A screen of crystals of space group Pm-3m that contain oxygen by shear modulus

The aim is to find, among 12 crystals of space group Pm-3m that contain oxygen, a crystal whose shear modulus is 36.7 GPa to within 2.0 GPa. Candidates were calculated one after another using SevenNet-l3i5 in SevenNet 0.13.0.

The following table lists the volume per atom of each candidate, taken from earlier calculations.

| candidate | volume per atom (Å³) |
|---|---|
| Zn3CdO4 | 11.23 |
| ZnCu3O4 | 9.64 |
| Ca3SnO | 22.82 |
| Ba3PbO | 34.29 |
| ZnSn3O4 | 15.20 |
| La3InO | 26.75 |
| Cd3SiO | 19.01 |
| Mg3ZnO4 | 9.79 |
| Mg3CdO4 | 11.00 |
| Mg3SnO | 16.14 |
| Fe3NiO4 | 10.41 |
| Sr3SnO | 27.84 |

Earlier results for crystals of space group Pm-3m that contain oxygen show that those with a larger volume per atom mostly have a lower shear modulus. This tendency guides the choice of the next candidate.

For Sr3SnO, the first candidate, the calculated shear modulus is 19.4 GPa. As the result falls short of the target, the search moves to a smaller volume per atom. The next candidate, Cd3SiO (19.01 Å³), yields 9.6 GPa. Contrary to the rule of thumb, the result for Cd3SiO moved away from the target, so the volume per atom is evidently not the only factor. The search continues. To raise the result, a candidate with a smaller volume per atom is needed. Mg3ZnO4, at 9.79 Å³, gives 91.8 GPa. The last two results define a straight line. It reaches the target at a volume per atom of about 15.97 Å³. Among those left, Mg3SnO is closest, at 16.14 Å³, and gives 30.6 GPa. Linear estimate from the last two points: target at a volume per atom of about 15.51 Å³. Closest remaining candidate: ZnSn3O4, at 15.20 Å³. Result: 22.2 GPa. Against the rule of thumb, ZnSn3O4 takes the result further from the target. This indicates that the volume per atom does not account for everything, and the search is continued. The next candidate is Fe3NiO4, selected for its smaller volume per atom of 10.41 Å³, since the previous value was too low. Its result is 37.8 GPa. This is the crystal that was looked for, and the search concludes after six runs.